## Worked example: choosing among crystals that contain sodium by formation energy

In this exercise we search among 14 crystals that contain sodium for one whose formation energy is −0.808 eV/atom within 0.060 eV/atom. Each candidate is calculated in turn with PBE in VASP.

Earlier calculations give the volume per atom of each candidate, as listed in the table below.

| candidate | structure | volume per atom (Å³) |
|---|---|---|
| NaCu4O4 | P-3m1 | 13.140 |
| Na6SiO | P-6m2 | 22.779 |
| NaLaRu2O6 | Amm2 | 11.955 |
| KNaPd4O6 | R3m | 16.350 |
| NaLaAsI | P4/mmm | 31.638 |
| NaLiTaO2 | P3m1 | 12.846 |
| NaLiVO2 | Cm | 12.503 |
| NaBeAs | half-Heusler | 16.704 |
| Na2InSn | P6_3/mmc | 29.799 |
| Na2Sb2SeO3 | Imm2 | 20.131 |
| RbNaNbSe2 | P3m1 | 28.284 |
| NaBiS2 | Fdd2 | 24.461 |
| NaFeP2S7 | C2 | 24.132 |
| NaPb2Se6I | Fm-3m | 29.780 |

To guide the choice, we use what earlier results for crystals that contain sodium show, namely that a larger volume per atom usually comes with a higher formation energy.

The search opens with Na6SiO, whose formation energy is −0.191 eV/atom. The value lies above the target, so the next candidate should have a smaller volume per atom. We take KNaPd4O6, with 16.350 Å³, and obtain −0.801 eV/atom. This crystal is therefore the one we were looking for.